Sought here is the pressure at which Be (hcp) attains a minimum optical phonon frequency of 487.77 cm⁻¹, within 0.90 cm⁻¹, as calculated with PBEsol in Quantum ESPRESSO 7.5. For this search, the permitted settings are 0, 1.5, 3, 4.5 and 6 GPa and no others.

The first run, at 0 GPa, gives 470.67 cm⁻¹. Because the opening run already used the outermost setting and came out too low, the search could move in one direction only. The next run used 1.5 GPa, with the result 475.30 cm⁻¹. A straight line through the last two runs reaches the target at about 5.5 GPa. The nearest available setting is 6 GPa, which gives 487.77 cm⁻¹. With this, the search is complete after three runs.

For reference, the complete set of runs is tabulated here in chronological order.

```
pressure (GPa)  min. optical phonon at Γ (cm⁻¹)
0                                        470.67
1.5                                      475.30
6                                        487.77
```